This search looks for the biaxial strain in the (001) plane that brings the mean nearest-neighbour distance of TaNbAsP (Imm2) to 2.543 Å, with a tolerance of 0.001 Å, using PBE calculations run in VASP 6.6.1. We were able to run the calculations at -3, -2, -1 and 0 %, and at no other settings.

At 0 %, the starting point, the result is 2.562 Å. With the value too high, the choice of the next setting follows from the fact that stretching a crystal usually moves its atoms apart. Accordingly, -1 % is tried next, and it yields 2.552 Å. From a straight line through the latest two values, the target falls at roughly -1.9 %. Running the nearest setting, -2 %, gives 2.543 Å. The result is close enough to the target of 2.543 Å, and the search stops after three runs.